The strain along [111] under uniaxial stress is sought at which Cu (fcc) has a density of 9.29 g/cm³ within 0.01 g/cm³. Each run is a PBEsol calculation in Quantum ESPRESSO 7.5. The accessible settings are limited to 0, +0.8, +1.6 and +2.4 %.

Starting at 0 % gives 9.37 g/cm³. Because stretching a crystal usually lowers its density, a value that is too high calls for a move to +1.6 %. That setting gives 9.30 g/cm³. This meets the target within the tolerance, and no further runs are needed.